**The pressure at which ZrHf4N5 (R-3m) reaches a given mean nearest-neighbour distance**

Using PET-MAD-S 1.6 in UPET, we look for the pressure that gives ZrHf4N5 (R-3m) a mean nearest-neighbour distance of 2.2288 Å, within 0.0020 Å. Only a discrete set of settings can be examined here, namely 0, 5, 10 and 15 GPa.

The search starts at 15 GPa, where the calculation gives 2.2175 Å.

It helps here to recall that pressure usually brings the atoms closer together. The value obtained so far is too low, so the next run uses 5 GPa, on the side this indicates, and yields 2.2436 Å.

By a linear estimate from the two latest runs the target lies at about 10.7 GPa, so the next run is made at 10 GPa, the nearest setting available. It gives 2.2300 Å.

With this result inside the tolerance, the search is complete. It took three runs.